### Crystals of space group I222: search for a given bulk modulus

Among 10 crystals of space group I222, we looked for a bulk modulus of 176 GPa to within 6 GPa, calculating one candidate at a time with MACE-MPA-0 in MACE.

The mean nearest-neighbour distance of each candidate was already known from earlier calculations and is listed below.

```
candidate      mean nearest-neighbour distance (Å)
LiCuAg6O4                                   2.0953
Na4ZnCdS4                                   2.5610
K3NbAg6P2S12                                2.3802
SrAlGaTe4                                   2.7883
Cs4MnCoS4                                   2.7798
Cs4VInP4                                    2.8152
CaAlGaTe4                                   2.7680
ZrTi2NbGe4O16                               1.9374
Hf2Ti4SiGeO16                               1.9052
BaAlGaTe4                                   2.8030
```

We used a trend from earlier results for crystals of space group I222: those with a larger mean nearest-neighbour distance mostly have a lower bulk modulus.

We started with K3NbAg6P2S12, which gave 32 GPa. Since the result was too low, we chose Hf2Ti4SiGeO16, with a smaller mean nearest-neighbour distance (1.9052 Å). Its result was 176 GPa. So this was the crystal in question, found after two runs.